Which of the 15 crystals that contain hafnium has a longitudinal speed of sound within 0.1 km/s of 5.2 km/s? I calculated the candidates in turn with PET-OMAD-S, using UPET. The table below gives the volume per atom of the candidates, taken from earlier calculations.

| candidate | structure | volume per atom (Å³) |
|---|---|---|
| HfTaSi | Fmmm | 16.86 |
| ZrHfTi2Nb2N6 | P3m1 | 10.47 |
| ZrHfSi4 | F222 | 16.01 |
| HfRu | CsCl type | 16.49 |
| HfTi2C2N | P-3m1 | 10.47 |
| ZrHf2B6 | R-3m | 9.87 |
| HfTi3Ni4Sn4 | P-43m | 17.26 |
| Zr3HfSi8 | Amm2 | 16.20 |
| HfNbC2 | P4/mmm | 11.57 |
| HfWCN | P3m1 | 11.05 |
| HfC | rock salt | 12.25 |
| CaHfPt2 | Amm2 | 19.51 |
| HfTiC2 | I4_1/amd | 11.15 |
| HfAlWC | P-6m2 | 14.39 |
| HfGaPd2 | Heusler | 15.93 |

The choice of the next candidate is guided by earlier results for crystals that contain hafnium, in which a larger volume per atom mostly coincided with a lower longitudinal speed of sound. For the first candidate, HfGaPd2, the longitudinal speed of sound comes out as 3.9 km/s. The value is too low. Moving to a smaller volume per atom, the next candidate was HfC, with 12.25 Å³, and it gave 5.8 km/s. A linear estimate from the last two points places the target near a volume per atom of 13.41 Å³. The closest remaining candidate is HfAlWC, at 14.39 Å³, which yielded 5.2 km/s. That matches the target of 5.2 km/s, so this crystal is the one looked for.